# Zr2TiO6 (Immm): setting the lattice parameter a by changing the pressure

At which pressure does the lattice parameter a of Zr2TiO6 (Immm) reach 3.540 Å, within 0.001 Å? Calculations with PBE in GPAW answer this. Only the values 0, 1.5, 3 and 6 GPa can be sampled in the calculations.

At 0 GPa, the first run gives 3.569 Å.

The value so far is too high. We know that pressure usually shortens the lattice parameters. The next run therefore used 3 GPa. It gave 3.554 Å.

The last two runs, joined by a straight line, point to about 5.8 GPa. At 6 GPa, the nearest available setting, the result is 3.540 Å.

The value is within the tolerance. No further runs are needed. The search took three runs.